## The band gap of WSe2 (P6_3/mmc) as a function of strain along [0001] under uniaxial stress

The question here: at what strain along [0001] under uniaxial stress does the band gap of WSe2 (P6_3/mmc) reach 0.84 eV, within 0.01 eV? We answer it with r2SCAN calculations in GPAW 26.7.0. For the structures, we relied on a prior relaxation with PBE+D3(BJ). Calculations can be done at -3.6, -2.4, -1.2 and 0 % and at no other settings.

Our first calculation is at 0 %, and it gives 0.98 eV. We started at the edge of the range and landed too high. From here the search can only go one way, so we try -1.2 %. This gives 0.92 eV. Drawing a straight line through the last two results, we expect the target at about -2.8 %. At -2.4 %, the nearest setting we can use, the result is 0.86 eV. Closer, but short of the target, so the next run is at -3.6 %, a bit further. Result: 0.80 eV. So the search ends without a match. Between -3.6 % and -2.4 % the result crosses 0.84 eV, yet both results miss the tolerance. We report -2.4 %, which gives 0.86 eV, as the closest. A linear estimate puts the target at about -2.8 %.